PBEsol calculations in VASP, done one candidate at a time, are used to find which of 13 crystals of space group Pm has a volume per atom within 0.700 Å³ of 19.531 Å³. The mean atomic mass of each candidate is already known and is listed below.

| candidate | mean atomic mass (u) |
|---|---|
| TiRuWMoO8 | 46.39 |
| ZrCrO5 | 31.89 |
| CdZnS2 | 60.48 |
| Cd3HgSe4 | 106.71 |
| MgZnGe2Te6 | 100.05 |
| Lu2CuAgS4 | 81.20 |
| AlGaIn4N6 | 53.34 |
| Cd3Pt3Sn2 | 144.99 |
| SiGe2SnO8 | 35.00 |
| ZnAl2SnN4 | 36.76 |
| Sc2GaAsN4 | 36.32 |
| VNi2Ir3SiGe2 | 102.04 |
| Al3GaP2N2 | 30.08 |

We can use a trend from earlier results for crystals of space group Pm: those with a higher mean atomic mass mostly show a larger volume per atom.

ZnAl2SnN4 is the first candidate. Its result is 11.919 Å³. The value is too low. Lu2CuAgS4, whose mean atomic mass is higher at 81.20 u, comes next and gives 20.029 Å³. This crystal meets the target within the tolerance, and no further candidates need to be checked.